The aim is a net spin moment per atom of 1.12 μB, within 0.04 μB, among 12 crystals that contain palladium. Each candidate gets its own revPBE calculation in FLEUR MaX-R8.1. Relaxation of the structures was done separately, with PBEsol, ahead of these runs.

Previous calculations give these densities of states near the Fermi level for the candidates.

```
candidate         DOS within 0.2 eV of the Fermi level (states/eV per atom)
CoPd (CsCl type)                                                       1.53
Ni6PdPt (Pmm2)                                                         1.80
Ni3Pd (Cmmm)                                                           1.57
Ni7Pd (Fm-3m)                                                          1.56
FeCoNiPd (Pmmm)                                                        0.68
FeCoPd2 (Pmmm)                                                         0.93
FeCoAuPd (Pmmm)                                                        0.82
FePd (P4/mmm)                                                          0.63
FeNiPdPt (Pmmm)                                                        0.82
MnFeCoPd (Pmmm)                                                        1.54
CoPd (WC type)                                                         0.99
FeCoCuPd (Pmmm)                                                        0.78
```

Earlier results for crystals that contain palladium show that those with a higher density of states near the Fermi level mostly have a smaller net spin moment per atom. This guides the choice among the candidates.

1. Starting with Ni3Pd, the result is 0.58 μB.
2. The result lies below the target, so the search moves to a lower density of states near the Fermi level. FeCoPd2, at 0.93 states/eV per atom, gives 1.39 μB.
3. The result lies above the target, so the search moves to a higher density of states near the Fermi level. CoPd (WC type), at 0.99 states/eV per atom, gives 1.11 μB.

Close enough to 1.12 μB. This crystal is the one, found after three runs.